Among 10 crystals of the WC type that contain nickel, one with a density of 6.8 g/cm³ within 0.2 g/cm³ is sought. Candidates are calculated one after another using PBEsol in VASP. The following table gives the known mean atomic mass of every candidate.

| candidate | mean atomic mass (u) |
|---|---|
| CoNi | 59 |
| InNi | 87 |
| NiPt | 127 |
| AlNi | 43 |
| TiNi | 53 |
| NbNi | 76 |
| NiPd | 83 |
| FeNi | 57 |
| NiMo | 77 |
| NiCu | 61 |

The choice of candidates rests on a trend seen in earlier results for crystals of the WC type that contain nickel, where a higher mean atomic mass mostly comes with a higher density. The first candidate is NiPt, with a density of 16.1 g/cm³. Since the result is too high, AlNi is chosen next for its lower mean atomic mass (43 u). Its calculation yields 5.8 g/cm³. A straight line through the last two results places the target at a mean atomic mass of about 51 u. Of the remaining candidates, TiNi comes closest (53 u) and gives 6.7 g/cm³. This crystal is therefore the one sought, and the search ends.